Goal of this workflow: a volume per atom of 12.29 Å³ (within 0.01 Å³) for B3AsP2 (I-4m2), reached by adjusting the strain along [100] under uniaxial stress. Each run is a GFN1-xTB calculation in tblite. The set of settings that can be run is fixed to -1, -0.5, 0, +0.5 and +1 %.

The first run, at 0 %, gives 12.33 Å³.

So far the value is too high, and stretching a crystal usually gives it more volume. That points to -0.5 % as the next setting, and it gives 12.29 Å³.

Since the value is within the tolerance, the workflow stops at this point.